The goal is to find the biaxial strain in the (001) plane that gives Si (C2/m) a mean nearest-neighbour distance of 2.344 Å, within 0.001 Å. Calculations with PBEsol in the unnamed plane-wave code are used for this. Results can be computed for -0.8, 0, +0.8 and +1.6 %, but not for any other setting.

At 0 %, the first run gives 2.336 Å.

So far the result is too low. Since stretching a crystal usually moves its atoms apart, the next setting should be +0.8 %. The run with +0.8 % gives 2.340 Å.

The last two runs define a straight line. This line reaches the target at roughly +1.60 %. The run at the nearest setting, +1.6 %, gives 2.344 Å.

The target of 2.344 Å is met within the tolerance. The search took three runs.